A density of 15.48 g/cm³, within 0.50 g/cm³, is to be found among 12 crystals of two elements. Calculations with PBE+D3(BJ) in the unnamed code are carried out for one candidate at a time. For all candidates the mean atomic mass is known in advance. The values are given in the following table.

| candidate | mean atomic mass (u) |
|---|---|
| Re2B (P4/nmm) | 127.74 |
| WS2 (P2_1) | 82.65 |
| TaN (rock salt) | 97.48 |
| Ta2N (P-31m) | 125.30 |
| CdS (P3m1) | 72.23 |
| YCu (CsCl type) | 76.23 |
| TiO2 (C2/m) | 26.62 |
| InSb (R-3m) | 118.29 |
| SnSe2 (2H-MoS2 type) | 92.22 |
| SnH3 (ReO3 type) | 30.43 |
| TiS (WC type) | 39.96 |
| FeCo (CsCl type) | 57.39 |

Among crystals of two elements, earlier results indicate that the density is mostly higher where the mean atomic mass is higher. The candidates are selected with this in mind. The calculation is first performed for WS2, yielding a density of 7.54 g/cm³. To raise the result, a crystal with a higher mean atomic mass is required, and Re2B, with 127.74 u, is selected. It gives 17.36 g/cm³. If the last two results are joined by a straight line, the target corresponds to a mean atomic mass of about 119.11 u. Among the remaining crystals, InSb, at 118.29 u, lies nearest. It yields 7.12 g/cm³. A straight line through the last two results places the target at a mean atomic mass of about 126.01 u. Of the candidates left, Ta2N comes nearest, with 125.30 u, and it gives 15.81 g/cm³. Since this value lies within the tolerance, the crystal is identified as the one that was sought, four runs having been made in all.